At which share of Zr replaced by Ta the transverse speed of sound of ZrB2 (P6/mmm) comes to 4.8 km/s, within 0.1 km/s, is settled here by calculations with PET-OMAD-S in UPET 0.3.1. Within this work, runs are possible at 0, 33.3, 66.7 and 100 % and at no other settings.

With 66.7 % as the first setting, the result is 4.4 km/s. Since the value is too low and one run alone cannot show the direction, a second run follows at 0 %, giving 5.7 km/s. Linear estimation from the last two runs gives about 46 %. Of the available settings, 33.3 % lies nearest, and it yields 5.0 km/s. No setting reaches the target. The neighbouring settings 33.3 % and 66.7 % give results on either side of 4.8 km/s, but neither lies within the tolerance. The closer of the two is 33.3 %, with 5.0 km/s. A straight line between the two results reaches the target at about 44 %.